We want to find the share of O replaced by S at which NaO (P-62m) has a lattice parameter a of 7.462 Å, to within 0.060 Å, using PBEsol calculations in Quantum ESPRESSO 7.5. Calculations are available only at the following settings: 0, 16.7, 66.7, 83.3 and 100 %.

A first calculation at 0 % yields 6.220 Å. The opening run was placed at the edge of the range of settings. Its result fell short of the target, which leaves only the settings on one side to explore. Moving to 16.7 % gives 6.514 Å. From a linear estimate based on the last two runs, the target should be reached near 71 %. The closest setting we can use is 66.7 %, and it yields 7.285 Å. Drawing a straight line through the two most recent results, the target lies at roughly 78 %. At the nearest setting, 83.3 %, the result is 7.440 Å. This is close enough to 7.462 Å to end the search, which took four runs in total.